### Tuning the lattice parameter a of HgI (I4/mmm) by pressure

The question was at which pressure the lattice parameter a of HgI (I4/mmm) reached 4.86 Å, within 0.01 Å. I answered it with calculations using HSE06+D3 in VASP 6.6.1. I was limited to runs at 0, 0.5, 1 and 2 GPa, so no intermediate settings were tried.

The first run, at 0 GPa, gave 5.04 Å. With the result too high, I used the fact that pressure usually shortens the lattice parameters to pick the side of the next step. 0.5 GPa gave 4.94 Å. A linear estimate from the previous two points gave about 0.90 GPa. I ran the nearest available setting, 1 GPa, which gave 4.86 Å. This was within tolerance. The run at 1 GPa gave 4.86 Å, close enough to 4.86 Å, and the search took three runs.

For reference, these were all the runs, in the order they were done:

```
pressure (GPa)  a (Å)
0                5.04
0.5              4.94
1                4.86
```